PBEsol calculations in Quantum ESPRESSO 7.5 are used to find, among 13 indium-doped crystals, one with a change in volume per atom of 1.703 %. A result within 0.090 % counts as a match. Candidates are calculated one by one.

For each candidate, the distance to the site's neighbours is known from earlier calculations. The values follow.

\begin{tabular}{lrrr}
\hline
candidate & crystal structure & defect & mean distance to neighbours (Å) \\
\hline
MgGePb2N4 & I-4 & In-doped, cell of 32 atoms & 2.15 \\
Al3Pt2 & P-3m1 & In-doped, cell of 30 atoms & 2.87 \\
Mn2ZnS4 & spinel & In-doped, cell of 28 atoms & 2.44 \\
NbSiC2 & P3m1 & In-doped, cell of 36 atoms & 2.19 \\
CdSe & zinc blende & In-doped, cell of 32 atoms & 2.69 \\
CaAl2 & cubic Laves & In-doped, cell of 24 atoms & 2.89 \\
CoNiSi4 & P4/mmm & In-doped, −1\% biaxial strain in the (001) plane, cell of 24 atoms & 2.43 \\
Hf2GeO6 & C222 & In-doped, cell of 36 atoms & 2.01 \\
MgZn7O8 & P3m1 & In-doped, cell of 48 atoms & 2.09 \\
MgZnCd2O4 & Pm & In-doped, cell of 32 atoms & 2.07 \\
NaTlO2 & R-3m & In-doped, cell of 28 atoms & 2.22 \\
Zn2Al3GaO8 & R-3m & In-doped, cell of 28 atoms & 2.08 \\
ScAlO3 & R32 & In-doped, cell of 40 atoms & 2.15 \\
\hline
\end{tabular}

Earlier results for indium-doped crystals show that a larger distance to the site's neighbours mostly goes with a smaller change in volume per atom. This guides the choice of candidates.

In-doped NbSiC2 is calculated first. It gives 0.718 %. The value falls short. Moving to a smaller distance to the site's neighbours, the next candidate is In-doped Hf2GeO6 (2.01 Å). It gives 3.053 %. A linear estimate from the last two results gives a distance to the site's neighbours of about 2.11 Å. The closest remaining candidate is In-doped MgZn7O8, at 2.09 Å. The result is 1.713 %. This crystal is the match. The search took three runs.